Which of 10 crystals of three elements has an elastic constant C11 of 65.2 GPa, to within 10.0 GPa? To answer this, candidates are calculated one after another with PET-OMAD-S, using UPET. Earlier calculations give the following values of the volume per atom for the candidates.

```
candidate,volume per atom (Å³)
Mo6SbTe8 (R-3),24.2
Ga3InAs4 (P-43m),24.1
Ta2PtW (P4/mmm),16.4
Zr2Ti3Nb (P-6m2),18.4
GaIn5P6 (P31m),24.5
HgZnTe2 (P-4m2),31.2
NbVC2 (R3m),12.5
Ga2BAs3 (P3m1),19.6
Si6GeC7 (R3m),10.6
Sn3TeSe2 (P-3m1),27.8
```

Within crystals of three elements, earlier results suggest that the elastic constant C11 is mostly lower where the volume per atom is larger. The candidates are chosen with this in mind.

The search started from Ga2BAs3, for which the calculated elastic constant C11 is 141.3 GPa. Because the result is too high, a candidate with a larger volume per atom followed, namely Ga3InAs4 with 24.1 Å³. The calculated value is 87.7 GPa. A linear estimate from the last two results suggests a volume per atom of roughly 26.0 Å³. The closest remaining candidate is GaIn5P6, with 24.5 Å³, whose calculation yielded 109.7 GPa. Against expectation, the value for GaIn5P6 lies further from the target, so the volume per atom cannot account for everything. The search is continued nonetheless. Since the value exceeds the target, the next candidate was chosen with a larger volume per atom. This is Sn3TeSe2, at 27.8 Å³, and the result was 76.1 GPa. The last two results, taken on a straight line, point to a volume per atom of approximately 28.9 Å³. This is best matched among the remaining crystals by HgZnTe2, with 31.2 Å³. The result was 71.1 GPa. As this agrees with the target of 65.2 GPa, the crystal in question is the one sought, found after five runs.